Screening of crystals that contain cadmium for a target shear modulus

A search is made among 12 crystals that contain cadmium for a shear modulus of 13 GPa, within 1 GPa. One candidate at a time is calculated, with SevenNet-0 in SevenNet.

The candidates and their formation energy, taken from earlier calculations:

```
candidate           formation energy (eV/atom)
CdPb5Se6 (C2/m)                          -0.56
ZnCdSnO4 (Imma)                          -1.41
Cd4Ag5 (I4/mmm)                          -0.06
Cd4HgO5 (I4/m)                           -0.87
MgCdSi2As4 (I-4)                         -0.23
Mg2Cd2TeSe3 (P3m1)                       -0.86
CdSi2SnO6 (C2/c)                         -2.15
MgZnCd3Te5 (R3m)                         -0.56
Cd3PbSe4 (R3m)                           -0.58
MgZn2Cd3O6 (P3m1)                        -1.41
MgZn2CdO4 (Cm)                           -1.63
ZnCdGeSnO6 (R3)                          -1.51
```

The choice was guided by earlier results for crystals that contain cadmium: where the formation energy is higher, the shear modulus is mostly lower.

1. The first candidate is MgZnCd3Te5, with a shear modulus of 11 GPa.
2. The result is too low, so a crystal with a lower formation energy is taken next: Mg2Cd2TeSe3, with -0.86 eV/atom. It gives 13 GPa.

This crystal is the one sought, and the search ends.